Using GPAW 26.7.0 with PW91, I determine which of 10 crystals of space group I-42m has a band gap of 3.793 eV, to within 0.060 eV, by calculating one candidate after another. Before these calculations, I had relaxed the crystal structures with PBE. I use the known mean atomic mass of each candidate, given in this table:

<table>
<tr><th>candidate</th><th>mean atomic mass (u)</th></tr>
<tr><td>BaLi2SnSe4</td><td>73.2</td></tr>
<tr><td>Li3PTe4</td><td>70.3</td></tr>
<tr><td>TiAu4S4</td><td>107.1</td></tr>
<tr><td>Al8Bi2SbAs5</td><td>70.6</td></tr>
<tr><td>Li3SbTe4</td><td>81.6</td></tr>
<tr><td>LuYGa2O6</td><td>49.9</td></tr>
<tr><td>ZrAu4S4</td><td>111.9</td></tr>
<tr><td>HfAu4S4</td><td>121.6</td></tr>
<tr><td>Li3AsTe4</td><td>75.8</td></tr>
<tr><td>Cu3AsSe4</td><td>72.7</td></tr>
</table>

In earlier results for crystals of space group I-42m, the ones with a higher mean atomic mass have mostly shown a smaller band gap. This guides which candidate I try next.

The first candidate is Li3PTe4, which gives 0.775 eV. The last value is too low. I continue with LuYGa2O6, whose mean atomic mass of 49.9 u is lower, and get 3.777 eV. This is the crystal sought. The search is complete.